We have 16 films with (11-20) faces. We want one whose electron affinity is 3.89 eV, give or take 0.10 eV. Candidates are calculated one by one with HSE06@PBE in GPAW. Structural relaxation was done first, with PBE, not with the method used for the values here. From earlier calculations we have the band gap of all candidates. The table lists them.

\begin{tabular}{lrrr}
\hline
candidate & crystal structure & film & band gap (eV) \\
\hline
Ge2SnTe2Se(11-20) & P3m1 & 8.5 Å & 1.076 \\
MgZnSe2(11-20) & R3m & 4.1 Å & 3.647 \\
SnPb2SeS2(11-20) & P3m1 & 4.3 Å & 2.019 \\
MgZnO2(11-20) & P-6m2 & 5.3 Å & 2.930 \\
LiYNCl(11-20) & R3m & 3.5 Å & 2.807 \\
BaSrF4(11-20) & R-3m & 4.3 Å & 7.723 \\
AlBiO3(11-20) & R3c & 5.4 Å & 3.708 \\
MgTe(11-20) & wurtzite & 11.5 Å & 3.345 \\
BeTe(11-20) & wurtzite & 4.0 Å & 3.716 \\
Y2O3(11-20) & P-3m1 & 5.5 Å & 3.645 \\
AlInAs2(11-20) & R3m & 8.4 Å & 1.802 \\
CaGaGeH(11-20) & P3m1 & 4.2 Å & 1.005 \\
AlGa2As3(11-20) & P3m1 & 10.2 Å & 1.434 \\
Al2InN3(11-20) & P3m1 & 9.8 Å & 2.157 \\
Mg2PCl(11-20) & P3m1 & 4.0 Å & 2.573 \\
Sr2SO(11-20) & R-3m & 5.9 Å & 2.527 \\
\hline
\end{tabular}

For films with (11-20) faces, earlier results link band gap and electron affinity. Where the band gap is larger, the electron affinity is mostly smaller. That steers the search.

The first candidate is Y2O3(11-20). Its electron affinity comes out at 1.45 eV. This is below the target. Next comes Ge2SnTe2Se(11-20), whose band gap is smaller: 1.076 eV. It gives 3.93 eV. That is the crystal we wanted. It took two runs.